To find the biaxial strain in the (001) plane at which LaAlO3 (cubic perovskite) has a mean nearest-neighbour distance of 2.0389 Å (within 0.0010 Å), calculations were run with PBEsol using VASP. The data set contains runs for -0.5, 0, +0.5 and +1 %, and for no other settings.

Starting at 0 %, the calculation gives 2.0418 Å. The current value is too high, and stretching a crystal usually moves its atoms apart. The search therefore moves to -0.5 %, which gives 2.0348 Å. No available setting gives a result close enough to 2.0389 Å. The target lies between the results of two neighbouring settings, -0.5 % and 0 %, and neither is within the tolerance. 0 % comes closest, with 2.0418 Å. On a straight line between the two results, the target falls at about -0.21 %.